We ask at which biaxial strain in the (0001) plane the Fermi velocity of PtSeS (P3m1) reaches 4.27 ×10⁵ m/s, within 0.01 ×10⁵ m/s, and answer this with LDA calculations in PySCF. The geometries used throughout were relaxed beforehand with PBE+D3(BJ), a different method from the one used for the properties. Runs are available at 0, +0.8, +1.6 and +2.4 % and at no other settings.

At 0 %, the starting point, the result is 3.99 ×10⁵ m/s. Because the first run was already at a limit of the range and came out too low, the remaining choices all fall on one side. +0.8 % was next in line and produced 4.10 ×10⁵ m/s.

A straight line through the last two runs reaches the target at about +2.04 %. The nearest available setting is +2.4 %, which gives 4.27 ×10⁵ m/s. At +2.4 % we obtain 4.27 ×10⁵ m/s, close enough to 4.27 ×10⁵ m/s, and the search ends after three runs.